**Finding the share of Sr replaced by Ca at which SrSi2 (I4_1/amd) reaches a target lattice parameter c**

Using r2SCAN in VASP, we search for the share of Sr replaced by Ca at which the lattice parameter c of SrSi2 (I4_1/amd) equals 13.735 Å to within 0.020 Å. In answering this, we are restricted to the settings at which a run can be made, namely 0, 25, 50, 75 and 100 %.

Our first run is made at 0 % and returns 13.832 Å. The first run was made at one end of the range of settings, and its value came out too high. Only settings on one side of it are left to try, so we turn next to 50 %, which gives 13.638 Å. Fitting a straight line to the last two points, we expect the target at about 25 %, so the next run is at 25 %, the nearest available setting. It yields 13.737 Å. That falls within the tolerance, so no further runs are needed, and the search is complete after three runs.